**Memo: share of Al replaced by Ge needed to reach a target lattice parameter a for AlNi (CsCl type)**

Target: a lattice parameter a of 2.9250 Å for AlNi (CsCl type), within 0.0030 Å. The setting varied is share of Al replaced by Ge, and the lattice parameter a is calculated with r2SCAN+rVV10 using the unnamed plane-wave code. Only the following settings can be checked: 0, 25, 75 and 100 %.

At 25 %, the starting point, the result is 2.8613 Å. A second point is needed to find the direction, as the value is too low. At 75 % it is 2.8948 Å.

Not far enough yet. At 100 %, one step further, the result is 2.9248 Å. With 2.9248 Å at 100 %, the target is reached in three runs.